## Finding a target substitution energy among tin-doped crystals

I looked for a crystal with a substitution energy of −1.242 eV, within 0.200 eV, among 11 tin-doped crystals, working through them one at a time with MACE-MPA-0 in MACE 0.3.16.

For each candidate, the change in volume per atom is known from earlier calculations. Here they are:

| candidate | crystal structure | defect | change in volume (%) |
|---|---|---|---|
| VMoN2 | P-6m2 | Sn-doped, cell of 32 atoms | 1.56 |
| In2AsN | R3m | Sn-doped, cell of 28 atoms | 0.44 |
| CoSi | P2_13 | Sn-doped, cell of 32 atoms | 2.92 |
| Mo3Sb7 | Im-3m | Sn-doped, cell of 40 atoms | 0.00 |
| FeReAs | P-62m | Sn-doped, cell of 27 atoms | 1.99 |
| NbMoAs2 | P-3m1 | Sn-doped, cell of 32 atoms | 1.23 |
| Al2Ru | P4/mmm | Sn-doped, cell of 24 atoms | 1.76 |
| Al3In2AsP4 | R3m | Sn-doped, cell of 40 atoms | −0.14 |
| ZnSiN2 | Pna2_1 | Sn-doped, cell of 32 atoms | 3.77 |
| Li2Mg | Cmcm | Sn-doped, cell of 36 atoms | −1.37 |
| InAlN2 | I-42d | Sn-doped, +1.2% biaxial strain in the (001) plane, cell of 32 atoms | 0.64 |

Since earlier results for tin-doped crystals show that a larger change in volume per atom mostly comes with a higher substitution energy, I let this guide the choice. My first choice was Sn-doped In2AsN, and its substitution energy turned out to be 0.584 eV. Being too high, the result pointed to a crystal with a smaller change in volume per atom. That was Sn-doped Li2Mg, at −1.37 %, with a result of −1.238 eV. That matches −1.242 eV, so this crystal is the one the search was after.